# Locating a chosen longitudinal speed of sound among crystals that contain tin

Among 13 crystals that contain tin, we seek one with a longitudinal speed of sound of 3.04 km/s within 0.08 km/s. The calculations use PET-OMat-S as implemented in UPET 0.3.1, one candidate at a time.

We list the candidates together with their known mean atomic masses.

```
candidate,structure,mean atomic mass (u)
Fe2CoSn,F-43m,72.33
AgPdSn,I4/mmm,111.00
Sn4Te3Se,P4/mmm,117.08
Ba4SnPb3S8,P1,96.63
ZrWSn2Se8,C2/m,95.35
Hf2Sn2Te3Se4S,P1,110.43
CdSnAsP,Cc,84.25
InCuSn2,P-3m1,103.95
Ge5Sn2C,R3m,76.57
Ti3Nb3SnSb,R3,82.85
Sn7TeSe6,C2/m,102.31
Cu5AgSn2,Pmm2,82.88
PtSnSe4,Imma,104.95
```

Among crystals that contain tin, those with a higher mean atomic mass mostly have a lower longitudinal speed of sound, according to earlier results. The search uses this trend.

Our first candidate, Cu5AgSn2, yields 3.90 km/s. The result is too high. We therefore pick a crystal with a higher mean atomic mass: Ba4SnPb3S8, at 96.63 u. It gives 3.05 km/s. It matches 3.04 km/s within the tolerance. The search ends after two runs.